Calculations with PET-OMat-S in UPET locate the pressure at which the volume per atom of NaN3 (R-3m) comes to 13.090 Å³, accepting a deviation of 0.200 Å³. We compute this quantity only at 0, 3, 6 and 9 GPa.

The first run, at 0 GPa, gives 15.206 Å³.

The value so far is too high. Since pressure lowers the volume per atom, the next run uses 6 GPa, which gives 12.698 Å³.

We place the next run at 3 GPa, between 0 GPa and 6 GPa, whose results bracket the target, and obtain 13.690 Å³.

The results for 3 GPa and 6 GPa enclose the target of 13.090 Å³, but the available settings do not allow a closer approach. The nearest result comes from 6 GPa and equals 12.698 Å³. Linear interpolation gives an estimate of about 4.8 GPa for the target.

For reference, the table below gives each run in chronological order.

| pressure (GPa) | volume per atom (Å³) |
|---|---|
| 0 | 15.206 |
| 6 | 12.698 |
| 3 | 13.690 |